Crystals that contain cadmium: looking for a suitable formation energy

Here is the search for a formation energy of −2.9040 eV/atom, within 0.1000 eV/atom, among 16 crystals that contain cadmium. The formation energy was calculated for one candidate at a time, with MACE-MPA-0 in MACE. Earlier calculations already give us the mean nearest-neighbour distance for every candidate, listed here:

```
candidate           mean nearest-neighbour distance (Å)
MgCd4O5 (R3m)                                    2.1521
Zn4CdS5 (R3m)                                    2.3727
Cd3Hg3Te5S (Pmmm)                                2.9641
Ca3MgCdO5 (Imm2)                                 2.3076
Cd3TeSeS (P3m1)                                  2.6719
CdCuO2 (P4/mmm)                                  2.0913
Mg2Zn3CdS6 (P3m1)                                2.3985
Mg2CdSe2S (Cmc2_1)                               2.5320
Cd2Ge2Sb3P (C2)                                  2.5410
Cd2SeS (C2/m)                                    2.7592
Mg2Cd3O5 (Cm)                                    2.0606
HfCdSi2O7 (C2)                                   1.7327
In2CdSiO6 (P4/mmm)                               2.0185
InCd2O (Cmcm)                                    2.5543
Cd4SeS3 (Amm2)                                   2.5901
Mg3Cd5SeS7 (P3m1)                                2.5286
```

For crystals that contain cadmium, previous results suggest that where the mean nearest-neighbour distance is larger, the formation energy is mostly higher too. I let that guide the search. I started with Cd3Hg3Te5S, which came out at −0.1818 eV/atom. Since the result is above the target, I picked In2CdSiO6, whose mean nearest-neighbour distance is smaller, at 2.0185 Å. It came out at −1.1179 eV/atom. Too high, so I moved to a crystal with a smaller mean nearest-neighbour distance, namely HfCdSi2O7 (1.7327 Å), which gave −2.8813 eV/atom. This crystal fits the target, so no further candidates needed checking.